We want to find the pressure at which CaClF (P4/nmm) has a minimum optical phonon frequency of 152 cm⁻¹, within 1 cm⁻¹. To find it, we use calculations with PBEsol, carried out in Quantum ESPRESSO. Calculations are available only at the following settings: 0, 2.5, 5 and 10 GPa.

At 0 GPa, the first calculation gives 138 cm⁻¹. Since the first run already sat at one end of the range of settings and its value was too low, the remaining candidates all lie on one side of it. Of these, 5 GPa comes next, and it gives 158 cm⁻¹. A straight line through the last two runs reaches the target at about 3.5 GPa. The nearest available setting is 2.5 GPa, which gives 152 cm⁻¹. That is close enough to 152 cm⁻¹, and the search stops after three runs.